### Screening crystals with the zinc-blende structure by band gap

We want to find, among 8 crystals with the zinc-blende structure, a crystal whose band gap is 1.52 eV, allowing 0.09 eV. The band gap is calculated for one candidate after another with revPBE in the unnamed plane-wave code. Each candidate's mean atomic mass is known in advance. Here they are.

\begin{tabular}{lr}
\hline
candidate & mean atomic mass (u) \\
\hline
BeTe & 68.31 \\
AlN & 20.49 \\
ZnTe & 96.49 \\
HgTe & 164.09 \\
InSb & 118.29 \\
GaAs & 72.32 \\
GaP & 50.35 \\
CdTe & 120.00 \\
\hline
\end{tabular}

Among crystals with the zinc-blende structure, a higher mean atomic mass has mostly gone with a smaller band gap in earlier results. We use this to decide which candidate to try.

The first candidate is AlN, and its band gap comes out as 3.33 eV.

We are above the target, so we move to a higher mean atomic mass and take GaAs (72.32 u). The result is 0.10 eV.

Treating the last two results as lying on a straight line, we expect the target near a mean atomic mass of 49.53 u. We take GaP, whose mean atomic mass of 50.35 u is closest, and get 1.52 eV.

So this is the crystal in question, and no further candidates need to be checked.